Search among crystals that contain aluminium for a target elastic constant C11

The aim is to identify which of 14 crystals that contain aluminium has an elastic constant C11 of 289.8 GPa within 10.0 GPa. Candidates are calculated one after another with MACE-MPA-0 in MACE 0.3.16. Below, each candidate is listed with its volume per atom from earlier calculations.

\begin{tabular}{lr}
\hline
candidate & volume per atom (Å³) \\
\hline
Al2PtIr (P4/mmm) & 14.2 \\
Al2CuAg (R3m) & 15.5 \\
MgAl (R-3m) & 19.6 \\
MgAlAu (half-Heusler) & 20.2 \\
HfTaAlC (P-6m2) & 15.4 \\
Al2CoCu (R3m) & 13.3 \\
AlNiRuMo (P4mm) & 13.5 \\
Ga3AlN4 (P3m1) & 11.4 \\
Zn4Al7Ga (R3m) & 17.8 \\
NbAl5Ni4 (P4/mmm) & 12.9 \\
Nb2Al3Co3 (P-4m2) & 13.8 \\
ScAlO3 (P3m1) & 11.7 \\
LiAlS2 (P3m1) & 20.1 \\
Al3GaIn3Sb7 (R3m) & 32.5 \\
\hline
\end{tabular}

The choice of candidates is guided by earlier results for crystals that contain aluminium, in which a larger volume per atom mostly goes with a lower elastic constant C11.

The first candidate is MgAl, for which an elastic constant C11 of 79.2 GPa is obtained. This result is below the target, so a crystal with a smaller volume per atom is taken next: ScAlO3, whose volume per atom is 11.7 Å³. It gives 293.0 GPa. This crystal is therefore accepted as the one looked for, and the search is concluded.